This entry searches for the pressure at which the lattice parameter c of YNbO4 (P-4m2) is 5.3859 Å, allowing 0.0100 Å. PBE calculations in Quantum ESPRESSO supply the values. The calculations can be set up at 0, 4, 8, 12 and 16 GPa, and at no other settings.

Starting at 12 GPa, the calculation gives 5.2750 Å.

So far the result is too low. It is known that pressure usually shortens the lattice parameters. That points to 8 GPa as the next setting, and it gives 5.3249 Å.

From the last two runs, a linear estimate gives 3.1 GPa. The closest setting available is 4 GPa, and it gives 5.3832 Å.

This lies within the tolerance of the target, so the search ends here.